### Determination of the biaxial strain in the (0001) plane that gives C (P6_3/mmc) a prescribed mean nearest-neighbour distance

Calculations with r2SCAN+rVV10 in VASP are used to find the biaxial strain in the (0001) plane at which the mean nearest-neighbour distance of C (P6_3/mmc) comes to 1.40 Å, allowing a deviation of 0.01 Å. The available settings are restricted to -1.2, 0, +1.2 and +2.4 %, and no intermediate values can be computed.

The initial run is made at 0 %. It gives 1.42 Å.

The value obtained so far is too high. Since stretching a crystal usually moves its atoms apart, the next run is made at -1.2 %, which gives 1.40 Å. The result is thus close enough to the target, and the search is complete after two runs.